## The density of states near the Fermi level of crystals of space group I4/mmm: a search for a given value

To find a crystal among 11 crystals of space group I4/mmm with a density of states near the Fermi level of 0.274 states/eV per atom, within 0.020 states/eV per atom, the candidates were calculated one by one with HSE06, using VASP 6.6.1. Relaxation of the crystal structures had been carried out beforehand with r2SCAN.

The mean atomic mass of each candidate was already known and is listed in the following table.

```
candidate  mean atomic mass (u)
BaRh2B2                    73.0
KN2                        22.4
P2SeO2                     34.6
Ta2Cu3                    110.5
NbSi2                      49.7
Ta2Al3                     88.6
Ti2RuMo2                   77.7
Nb3Au2                    134.5
BaIr2B2                   108.7
NbPb2O4                    81.6
NbAl3                      43.5
```

Earlier results for crystals of space group I4/mmm showed that those with a higher mean atomic mass mostly had a higher density of states near the Fermi level, and this guided the choice of candidates.

For the first candidate, BaRh2B2, the calculation gave a density of states near the Fermi level of 0.152 states/eV per atom. The value fell short of the target, and Ta2Al3, whose mean atomic mass of 88.6 u was higher, was calculated next. It gave 0.581 states/eV per atom. A straight line through the last two results gave about 77.4 u for the mean atomic mass at the target. The candidate left closest to this was Ti2RuMo2, at 77.7 u, and it gave 0.366 states/eV per atom. The closest value obtained was 0.366 states/eV per atom, for Ti2RuMo2. The results up to that point, read together with the rule used to choose candidates, indicated that the wanted crystal would have a mean atomic mass between 73.0 u and 77.7 u. Because no remaining candidate had a mean atomic mass within that range, the search was concluded after three runs without a match.